This search looks for the pressure that gives NiAgAsBr (R3m) a Fermi velocity of 3.518 ×10⁵ m/s, within 0.010 ×10⁵ m/s. All runs use PBE in GPAW. The choice is limited to 0, 1.5, 3, 4.5 and 6 GPa. Runs at other settings are not possible.

Starting point: 0 GPa. Result: 3.239 ×10⁵ m/s.

Run one was at an extreme setting. The value was below the target. Only one direction is left to search. 3 GPa was tried next. Result: 3.390 ×10⁵ m/s.

By a straight line through the last two results, the target lies near 5.5 GPa. 6 GPa is the closest setting available. It yields 3.512 ×10⁵ m/s.

This is within the tolerance. The search ends here.